Young's modulus across crystals of three elements: a search for a target value

Among 12 crystals of three elements, we look for a Young's modulus of 41.66 GPa within 3.00 GPa, computing each candidate with WC in SIESTA.

The table below lists the volume per atom of each candidate from earlier calculations.

| candidate | volume per atom (Å³) |
|---|---|
| MgZnO2 (Pmc2_1) | 12.0 |
| In2AsP (P3m1) | 27.1 |
| Ga2AsP (P3m1) | 21.8 |
| GaCuSe2 (I-42d) | 22.2 |
| SrPb3O4 (Pm-3m) | 17.4 |
| Al2InF9 (P-3m1) | 13.9 |
| Hg4Te3S (P-43m) | 31.4 |
| Na4HgSb2 (R-3m) | 33.0 |
| MgZnSe2 (Pmn2_1) | 24.8 |
| TlCuTe2 (P-4m2) | 31.6 |
| CaMg2Bi2 (P-3m1) | 29.9 |
| HfVF6 (Fm-3m) | 16.4 |

Among crystals of three elements, a larger volume per atom has mostly gone together with a lower Young's modulus in earlier results, and the search makes use of this. The search opens with HfVF6. Its Young's modulus is 78.39 GPa. Since the result is too high, we go to a larger volume per atom: MgZnSe2, at 24.8 Å³, gives 48.83 GPa. From a linear estimate through the last two points, the target lies at a volume per atom of about 26.8 Å³. In2AsP, at 27.1 Å³, comes closest and returns 74.06 GPa. The rule of thumb fails for In2AsP, so more than the volume per atom matters here. We go on with the search. To lower the result, we pick Na4HgSb2, whose volume per atom is larger at 33.0 Å³. The calculation gives 22.88 GPa. A straight line through the last two results puts the target at a volume per atom of about 30.8 Å³. Among the remaining candidates Hg4Te3S comes nearest (31.4 Å³), and it gives 44.46 GPa. The value meets the target of 41.66 GPa within the tolerance, so this crystal is the one we want.